**Finding the thickness of a hydrogen-capped film with (10-10) faces that gives Ge (P6_3/mmc) the wanted minimum direct gap**

At which thickness of a hydrogen-capped film with (10-10) faces does the minimum direct gap of Ge (P6_3/mmc) reach 0.639 eV, within 0.030 eV? To answer this, we ran WC calculations in SIESTA. The structures used here come from an earlier relaxation with PBEsol. We only have calculations at 6.9, 10.4, 13.9 and 17.3 Å, so those are the settings to choose from.

The first run, at 6.9 Å, gives 1.134 eV.

An extreme setting was tried first. The value there is too high. Only one direction is left open. Setting 13.9 Å is run next. It yields 0.644 eV.

This is close enough to the target of 0.639 eV, and the search ends after two runs.